Dependence of the band gap of Ag3AsS3 (R3c) on strain along [0001] under uniaxial stress

The aim is to find the strain along [0001] under uniaxial stress at which the band gap of Ag3AsS3 (R3c) reaches 1.682 eV, within 0.005 eV. This is determined by calculations with HSE06@PBE in GPAW. The geometries were taken from an earlier relaxation with PBEsol. No settings other than -3, -1.5, 0, +1.5 and +3 % are accessible in the calculations.

An initial calculation at 0 % resulted in 1.670 eV. Being below the target, this value calls for a second run to show which way to go. At +3 %, 1.616 eV was obtained.

The last step went the wrong way, so the next run was placed on the other side, at -1.5 %. It gave 1.695 eV. It was found that 1.682 eV falls between the results for -1.5 % and 0 %, which are neighbouring settings, while neither result is within the tolerance. The search was therefore ended without a match. 0 % is the closest, at 1.670 eV. A linear estimate places the target at about -0.7 %.